At which share of In replaced by Al does the mean nearest-neighbour distance of In2SbAs (P-4m2) reach 2.504 Å, within 0.006 Å? Calculations with PET-OMAD-S+D3(BJ) in UPET 0.3.1 answer this. Runs are possible only at 0, 25, 50, 75 and 100 %.

At 25 %, the first calculation gives 2.569 Å.

This is above the target. To learn which way to go, a second run is made at 75 %. It gives 2.521 Å.

By a straight line through the last two results, the target lies at about 93 %. The nearest setting available is 100 %. There the result is 2.505 Å.

This matches the target of 2.504 Å within the tolerance. The search stops here.